Sought: the share of Cl replaced by Br that gives AcClO (P4/nmm) an electronic permittivity of 3.768, within 0.010. All runs were made with r2SCAN in the unnamed plane-wave code. No settings other than 0, 25, 50, 75 and 100 % were considered in the calculations.

The first run, at 75 %, gives 3.984. The value is too high. Since one run does not show which way to go, a second run is made at 25 %. It gives 3.841. The last step did not go far enough, although in the right direction. The next run is made at 0 %, yielding 3.770. This value lies within the tolerance, so the search was concluded after three runs.